# Locating a chosen surface energy among films that contain cadmium

We ask which of 14 films that contain cadmium has a surface energy of 0.38 J/m², within 0.01 J/m². We compute the surface energy for one candidate at a time with PET-OMat-S+D3(BJ) in UPET.

The following table lists the mean nearest-neighbour distance of every candidate from earlier calculations.

| candidate | crystal structure | film | mean nearest-neighbour distance (Å) |
|---|---|---|---|
| CdZnS2(11-20) | P3m1 | 9.8 Å | 2.3798 |
| BeCdSeS(11-20) | R3m | 5.8 Å | 2.1859 |
| CdHgTeS(11-20) | R3m | 4.4 Å | 2.5638 |
| MgCdSe2(11-20) | P3m1 | 6.5 Å | 2.5565 |
| Zn3CdS4(11-20) | P3m1 | 3.9 Å | 2.2906 |
| CdHg2Te3(010) | Imm2 | 6.9 Å | 2.8036 |
| CdS(001) | rock salt | 8.1 Å | 2.6788 |
| Zn3Cd2SeS4(11-20) | R3m | 8.0 Å | 2.3657 |
| Cd5Te4Se(11-20) | R3m | 6.8 Å | 2.7457 |
| HgCdTe2(100) | Pmn2_1 | 6.9 Å | 2.7969 |
| Zn3CdSe2S2(11-20) | P3m1 | 6.0 Å | 2.3716 |
| Cd4HgS5(11-20) | R3m | 4.2 Å | 2.4732 |
| Zn2CdSeS2(11-20) | P3m1 | 5.9 Å | 2.3570 |
| Cd5Te2Se3(100) | Imm2 | 6.8 Å | 2.6598 |

Earlier results for films that contain cadmium show that a larger mean nearest-neighbour distance mostly goes with a lower surface energy. This trend guides the choice of candidates.

1. The search begins with Cd5Te2Se3(100). Its surface energy is 0.42 J/m².
2. Since the value is above the target, we try Cd5Te4Se(11-20), with a larger mean nearest-neighbour distance of 2.7457 Å. This gives 0.38 J/m².

With this result inside the tolerance, the search identifies this crystal and stops.